Goal: the biaxial strain in the (0001) plane at which the minimum direct gap of Al2Ga3InN6 (P3m1) reaches 0.967 eV, within 0.008 eV. Calculations with PBE in VASP 6.6.1 answer this. At present, runs can be done only at -2.4, -1.2, 0, +1.2 and +2.4 %.

At 0 %, the first run gives 0.905 eV. This is too low, and one run does not show which way to go, so a second run follows at −2.4 %. It gives 0.763 eV. A straight line through the last two results meets the target at about +1.0 %, so we run at the nearest available setting, +1.2 %, and get 0.944 eV. Right direction, too short a step. We continue to +2.4 % and get 0.963 eV. This is within tolerance of the target, so the search ends.